**Screening crystals of space group R-3m for a given mean nearest-neighbour distance**

The aim is to find which of 9 crystals of space group R-3m has a mean nearest-neighbour distance of 2.887 Å, within 0.040 Å. The mean nearest-neighbour distance is calculated for one candidate at a time, with PET-MAD-S 1.6 in UPET 0.3.1.

The following table lists the mean atomic mass, which is known for every candidate.

| candidate | mean atomic mass (u) |
|---|---|
| AlIn3N4 | 53.43 |
| Si2CN | 20.55 |
| SnPb4Se5 | 134.24 |
| PtRh | 149.00 |
| Rb2KAu3Sb2 | 130.56 |
| HfSn | 148.60 |
| NaLiCo2O4 | 26.47 |
| Ti7CN6 | 30.79 |
| Ti4NbN5 | 35.44 |

For crystals of space group R-3m, earlier results link mean atomic mass and mean nearest-neighbour distance. Those with a higher mean atomic mass mostly have a larger mean nearest-neighbour distance. This relation guides the choice.

The first candidate, Ti7CN6, gives 2.120 Å.

Since the result is too low, Rb2KAu3Sb2 is chosen next for its higher mean atomic mass of 130.56 u. It yields 3.063 Å.

Since the result lies above the target, a crystal with a lower mean atomic mass is taken next: AlIn3N4, at 53.43 u, which gives 2.233 Å.

The search ended after three runs without a match. The results so far and the rule that guided the search place the wanted crystal at a mean atomic mass between 53.43 u and 130.56 u. None of the untried candidates has a mean atomic mass in that interval. The closest result was that of Rb2KAu3Sb2, at 3.063 Å.